Which of 8 sheets that contain tellurium has an ionisation energy of 5.74 eV within 0.04 eV? Candidates are calculated one at a time with LAK in VASP 6.6.1. The geometries used here come from an earlier relaxation with PBE+D3(BJ). Known band gaps of the candidates, from earlier calculations, are as follows.

| candidate | form | band gap (eV) |
|---|---|---|
| MnBi2Te4 | 2 layers | 0.8 |
| Sc2Te3 | 3 layers | 0.6 |
| InTe | single layer | 2.1 |
| Bi2Te2Se | 3 layers | 0.7 |
| BiSb3Te6 | single layer | 1.0 |
| Sb2Te3 | 3 layers | 0.2 |
| Ga2TeSe | 2 layers | 1.6 |
| Bi2TeSe2 | turned 180°, Se over Bi | 1.3 |

Among sheets that contain tellurium, band gap and ionisation energy mostly rise together in earlier results: a larger band gap goes with a higher ionisation energy. The search uses this.

Starting with Bi2Te2Se, the calculated ionisation energy is 4.95 eV.

The result is below the target, so the next candidate has a larger band gap: Bi2TeSe2, at 1.3 eV. It gives 5.75 eV.

This crystal satisfies the requirement, so no further candidates are checked. Total: two runs.